This search looks for the biaxial strain in the (10-10) plane at which the density of Mg2AsI (P3m1) comes to 3.808 g/cm³, within 0.006 g/cm³, using PBE in SIESTA. For this question, the workflow performs runs at -2.25, -1.5, -0.75 and 0 % and at no intermediate setting.

At 0 %, the first calculation yields 3.727 g/cm³. The value so far is too low. Since stretching a crystal usually lowers its density, the search moves to -1.5 %, which gives 3.809 g/cm³. That is within the tolerance, which ends the search after two runs.